**Ionisation energy of films that contain nitrogen: screening for a target value**

Task: among 13 films that contain nitrogen, find one with an ionisation energy of 5.787 eV ± 0.100 eV. Candidates are calculated one by one with PBEsol in SIESTA. The calculations used structures previously relaxed with PBE. Earlier calculations give the band gap of all candidates. They are collected in the following table.

```json
[
  {"candidate": "YAl2InN4(11-20)", "crystal structure": "P3m1", "film": "8.5 Å", "band gap (eV)": 1.38},
  {"candidate": "Al5P3N2(11-20)", "crystal structure": "R3m", "film": "5.4 Å", "band gap (eV)": 0.61},
  {"candidate": "ZnSnN2(11-20)", "crystal structure": "R3m", "film": "6.8 Å", "band gap (eV)": 0.30},
  {"candidate": "Ga3AlN4(11-20)", "crystal structure": "P3m1", "film": "8.0 Å", "band gap (eV)": 1.83},
  {"candidate": "ZnSiN2(11-20)", "crystal structure": "P3m1", "film": "4.6 Å", "band gap (eV)": 1.19},
  {"candidate": "In4P3N(11-20)", "crystal structure": "R3m", "film": "8.1 Å", "band gap (eV)": 0.84},
  {"candidate": "Lu2YN3(010)", "crystal structure": "Immm", "film": "4.8 Å", "band gap (eV)": 0.39},
  {"candidate": "MgZrN2(11-20)", "crystal structure": "R-3m", "film": "8.0 Å", "band gap (eV)": 0.73},
  {"candidate": "AlGaAsN(11-20)", "crystal structure": "R3m", "film": "5.3 Å", "band gap (eV)": 0.51},
  {"candidate": "GaN(110)", "crystal structure": "zinc blende", "film": "6.4 Å", "band gap (eV)": 1.56},
  {"candidate": "ScAlN2(110)", "crystal structure": "P4/mmm", "film": "4.3 Å", "band gap (eV)": 1.16},
  {"candidate": "La4Se3N2(100)", "crystal structure": "Pnnm", "film": "14.4 Å", "band gap (eV)": 0.70},
  {"candidate": "AlIn2As2N(100)", "crystal structure": "Imm2", "film": "3.8 Å", "band gap (eV)": 0.74}
]
```

In earlier results for films that contain nitrogen, the ionisation energy is mostly higher where the band gap is larger. This was taken as a guide for the search among films that contain nitrogen.

AlIn2As2N(100) is calculated first: 4.924 eV.

This is too low, so a crystal with a larger band gap is taken next: ScAlN2(110), with 1.16 eV. It gives 3.557 eV.

Departure from the rule of thumb at ScAlN2(110): the result moved away from the target. More than the band gap is involved. The search is continued. To raise the value, Ga3AlN4(11-20) is calculated (band gap 1.83 eV, larger): 5.713 eV.

This matches the target within the tolerance, and the search ends with this crystal.